Here we search for the biaxial strain in the (001) plane that gives ZnCo6GeC2 (P4/mmm) a density of 8.879 g/cm³, to within 0.020 g/cm³. The calculations are done with LDA, using the unnamed code. Before we look for an answer, keep in mind that calculations can only be run at a fixed set of settings, namely -1.6, -0.8, 0, +0.8 and +1.6 %.

Our first calculation is at 0 %, and the result is 8.785 g/cm³. The value so far is too low. We know that stretching a crystal usually lowers its density, so the next setting should lie on the side this points to. We try -1.6 %, which gives 8.965 g/cm³. A straight line through the last two runs reaches the target at about -0.84 %. The nearest setting available is -0.8 %, and it gives 8.877 g/cm³. We have reached 8.879 g/cm³ within the tolerance, and the search ends here.